### Finding the pressure at which TiCo (CsCl type) attains a chosen mean nearest-neighbour distance

I sought the pressure at which the mean nearest-neighbour distance of TiCo (CsCl type) reaches 2.52 Å within 0.01 Å, using PET-OMat-S calculations in UPET 0.3.1. Calculations can be carried out only at the following settings: 0, 4, 8 and 12 GPa.

I began at 0 GPa and obtained 2.58 Å. It is known that pressure usually brings the atoms closer together. As my value so far was too high, I moved to 8 GPa, where the calculation gave 2.54 Å. From a linear estimate through the last two points, the target should lie at roughly 12.0 GPa. I chose 12 GPa as the nearest available setting, which gave 2.52 Å. With this value inside the tolerance, I stopped the search after three runs in total.